# Matching a set transverse speed of sound across crystals of two elements

This entry searches 10 crystals of two elements for a transverse speed of sound of 2.945 km/s. A deviation of 0.090 km/s is accepted. Each candidate is calculated in turn with PBE+D3(BJ) in CP2K 2026.2. Each candidate has a mean nearest-neighbour distance from earlier calculations. These values are collected in the table.

```
candidate    structure  mean nearest-neighbour distance (Å)
CdO          rock salt                                 2.37
Li3Ag         P6_3/mmc                                 2.75
LiPb         CsCl type                                 3.04
InSn         NiAs type                                 3.09
SnSe2            Fd-3m                                 2.74
Li3Ag           I4/mmm                                 2.76
AlP        zinc blende                                 2.36
GaP        zinc blende                                 2.36
AlAs         NiAs type                                 2.62
CdS          NiAs type                                 2.74
```

The choice of candidate follows a rule for crystals of two elements. In earlier results, a larger mean nearest-neighbour distance mostly came with a lower transverse speed of sound. The search starts with GaP. The result is 3.569 km/s. This is above the target. The next candidate should have a larger mean nearest-neighbour distance. The choice is AlAs (2.62 Å), which gives 2.918 km/s. This result meets the target of 2.945 km/s. The search ends with this crystal.